# Finding the biaxial strain in the (111) plane that gives Hf3N4 (I-43d) a target in-plane stress

The question here is at which biaxial strain in the (111) plane the in-plane stress of Hf3N4 (I-43d) reaches 5.32 GPa, within 0.80 GPa, and we answer it with PBE calculations in VASP. Runs are only possible at the following settings: -2, -1, +1 and +2 %.

The search begins at −1 %, where the value is −4.50 GPa. Our current value is too low. Physics points the way here: more stretching needs more tensile stress. Following that, we moved to +2 % and obtained 5.63 GPa. This meets the tolerance, and the search is finished. Between the runs, the value of 5.32 GPa would be hit exactly at around +1.91 %.